Target: a minimum direct gap of 2.289 eV (tolerance 0.020 eV) for AlGaIn2O6 (R3), adjusted through the pressure. Method: PBE+D3, CP2K. Within this data set, the setting takes the values 0, 2, 4, 6 and 8 GPa only.

The search starts at 0 GPa, with a result of 2.042 eV. An end setting was used first and its value is too low. Only one side is left to search, and 2 GPa comes next, with 2.124 eV. A linear estimate based on the last two runs gives about 6.0 GPa. Of the available settings, 6 GPa is closest. It yields 2.279 eV. The result agrees with the target of 2.289 eV within the tolerance, so no further runs were made.

All runs are summarized in the table below, in the sequence in which they were carried out.

| pressure (GPa) | minimum direct gap (eV) |
|---|---|
| 0 | 2.042 |
| 2 | 2.124 |
| 6 | 2.279 |